At which biaxial strain in the (100) plane does the density of TeSeO4 (Ima2) reach 5.32 g/cm³, within 0.02 g/cm³? Calculations with PBEsol in VASP 6.6.1 answer this. Only the settings -4.5, -3, -1.5 and 0 % are available for calculation.

At 0 %, the calculation returns 4.88 g/cm³.
The value so far is too low. Since stretching a crystal usually lowers its density, the next run moves to −3 %, which gives 5.17 g/cm³.
A linear estimate from the last two results points to about −4.6 %. We run the closest setting, −4.5 %, and get 5.33 g/cm³.
The value falls inside the tolerance around the target, which ends the search after three runs.